We want the density of Os (hcp) to come to 22.941 g/cm³, within 0.020 g/cm³, and ask which pressure achieves this. The answer comes from PBEsol calculations in GPAW 26.7.0. The choice is restricted to 0, 2, 4 and 6 GPa, since these are the only settings at which a run can be made.

The search opens with a run at 0 GPa, which gives 22.833 g/cm³. So far the value is too low. Physics gives a clear hint here: pressure raises the density. Following that hint, we move to 2 GPa and obtain 22.938 g/cm³. That is close enough to the target of 22.941 g/cm³, so we stop.